Among 8 crystals of space group I4/mmm, the aim is to find one whose mean nearest-neighbour distance equals 3.2310 Å to within 0.0300 Å. Candidates are calculated one after another with MACE-MPA-0 in MACE. The table below lists each candidate together with its mean atomic mass, which is known beforehand.

| candidate | mean atomic mass (u) |
|---|---|
| Ca8Sb4H2O | 55.05 |
| InO | 65.41 |
| InPb4Te5 | 158.16 |
| WMo2 | 125.25 |
| Zr2AlN3 | 41.91 |
| AgAs2 | 85.90 |
| BaRu2P2 | 80.28 |
| CaC2 | 21.37 |

For crystals of space group I4/mmm, earlier results indicate that the mean atomic mass and the mean nearest-neighbour distance mostly rise together: a higher mean atomic mass tends to accompany a larger mean nearest-neighbour distance. The choice of candidates follows this.

1. The first candidate is InO, with a mean nearest-neighbour distance of 2.2229 Å.
2. This result is too low, so the next candidate has a higher mean atomic mass: InPb4Te5, with 158.16 u. It gives 3.2250 Å.

This crystal fulfils the condition, which concludes the search.